# Candidates among crystals that contain tin for a specified volume per atom

Which of 14 crystals that contain tin has a volume per atom of 38.8 Å³, within 0.9 Å³? I calculate the volume per atom one candidate at a time with LDA in CP2K 2026.2.

The table shows the mean atomic mass, which is known for all candidates.

```
candidate      structure  mean atomic mass (u)
SiSn2N4           P2_1/m                    46
Al2SnPbO6             R3                    48
Mg2SiSnN4           Ama2                    31
Cd4SnTe2S3          I4mm                    92
Sn2Pb2TeSe2S        Pmmm                   121
Si4Ge6SnPb          Pmm2                    73
Si4Ge7Sn              Cm                    62
CdSnSb2            I-42d                   119
GeSnSb2Te3Se2         Cm                   108
HgSnF6            P4/mmm                    54
CsSnAs            P6_3mc                   109
GeSn2Te2Se2         C2/m                   103
GeSn3Se8           P-3m1                    88
SnTe            P6_3/mmc                   123
```

Among crystals that contain tin, a higher mean atomic mass has mostly gone with a larger volume per atom in earlier results. This guides which candidate I try next.

Starting with Mg2SiSnN4, I obtain 12.0 Å³. Too low. I pick SnTe, with a higher mean atomic mass of 123 u, and get 38.2 Å³. This is the crystal I was looking for, so the search ends here.